The task is to find, among 11 crystals that contain tantalum, one whose density of states near the Fermi level is 1.028 states/eV per atom, within 0.040 states/eV per atom. I calculate candidates one by one with r2SCAN in VASP 6.6.1. From earlier calculations, the candidates have the following values of mean nearest-neighbour distance.

```
candidate     structure  mean nearest-neighbour distance (Å)
TiTaAl3Co3         Pmm2                                 2.57
TaMoC2            P-6m2                                 2.21
CsTaTe3        P6_3/mmc                                 3.04
Ta3VN5               Cm                                 2.06
Ta3Nb3Al2          Pmm2                                 2.63
TaPt2Mo5          P-4m2                                 2.56
Ta2WN3              P-6                                 2.07
TaAg               Cmmm                                 2.74
TaV2        cubic Laves                                 2.66
TaNbN2            P-3m1                                 2.22
Ta2AlC         P6_3/mmc                                 2.35
```

I let earlier results for crystals that contain tantalum guide the choice. In those, the density of states near the Fermi level is mostly higher where the mean nearest-neighbour distance is larger.

First comes Ta3Nb3Al2. Its density of states near the Fermi level is 1.290 states/eV per atom.

Too high, so I move to a smaller mean nearest-neighbour distance. Ta2AlC has 2.35 Å and comes out at 0.314 states/eV per atom.

Going by a straight line through the last two results, the target lies near a mean nearest-neighbour distance of 2.55 Å. The closest remaining candidate is TaPt2Mo5, at 2.56 Å, which gives 1.018 states/eV per atom.

That is within the tolerance, so this is the crystal the search was for.